For SiGeO4 (P6_3), the mean nearest-neighbour distance depends on the pressure. Using PBEsol in SIESTA, we search for the pressure that gives 1.619 Å, within 0.001 Å. Consider only 0, 3, 6, 9 and 12 GPa, since runs at any other setting are not possible here.

The run at 0 GPa returns 1.648 Å.

The value so far is too high. Since pressure usually brings the atoms closer together, the next setting is 3 GPa. It gives 1.640 Å.

The line through the two most recent results meets the target at roughly 10.9 GPa. Rounded to an available setting, this is 12 GPa, giving 1.619 Å.

The result is within the tolerance of the target value, so no further run is needed. The search took three runs.